# Tuning the density of Co3Ni (P2/m) by strain along [001] under uniaxial stress

Target: a density of 8.952 g/cm³ for Co3Ni (P2/m), within 0.004 g/cm³. Setting varied: strain along [001] under uniaxial stress. Method: MACE-MPA-0 in MACE 0.3.16. For this question, the choice is limited to 0, +0.5, +1 and +1.5 %, since those are the only settings at which runs are possible.

A first calculation at 0 % returns 8.982 g/cm³.

The current value is too high, and stretching a crystal usually lowers its density. This points to +0.5 % as the next setting. The run gives 8.951 g/cm³.

That meets the target within the tolerance, which ends the search after two runs.